Search over the share of Si replaced by Ge for Si (Ia-3), target volume per atom 19.284 Å³, tolerance 0.200 Å³. Method PBE, program VASP. Runs can be set up at 0, 25, 50, 75 and 100 %. Intermediate settings are not possible.

At 50 % the first run gives 19.997 Å³. Above target. To find the direction, a second run at 100 %: 21.946 Å³.

Straight-line estimate: 32 %. Next run at the nearest available setting, 25 %. Result 19.178 Å³. The target was 19.284 Å³, and this result is within tolerance. Done.

For reference, the full sequence of runs is tabulated below.

```
share replaced (%)  volume per atom (Å³)
50                                19.997
100                               21.946
25                                19.178
```